We look for the strain along [11-20] under uniaxial stress that brings the band gap of W3MoSe2S6 (P3m1) to 0.82 eV, allowing a tolerance of 0.02 eV. The calculations use GFN1-xTB in tblite. Since calculations could be done at -1.5, 0, +1.5 and +3 % only, the question must be answered among these values.

The first run, at 0 %, gives 0.70 eV.

Too low so far. Since one run alone does not show which way to go, a second one follows at -1.5 %, yielding 0.83 eV. This lies within the tolerance, so 0.82 eV counts as reached after two runs in total.